## Determination of the biaxial strain in the (0001) plane at which NaSbO3 (R-3) attains a target in-plane stress

For NaSbO3 (R-3), the biaxial strain in the (0001) plane giving an in-plane stress of 2.708 GPa, with a tolerance of 0.300 GPa, was searched for. The calculations were carried out at the PET-OMat-S level using UPET. The accessible settings are restricted to -1, -0.5, +0.5 and +1 %, and no runs are possible at any other value.

A first calculation was made at +0.5 %, yielding 1.309 GPa. A value that is too low has been obtained up to this point. Since more stretching needs more tensile stress, the setting +1 % is selected next, and the result is 2.599 GPa. This lies within the tolerance, and the search is ended.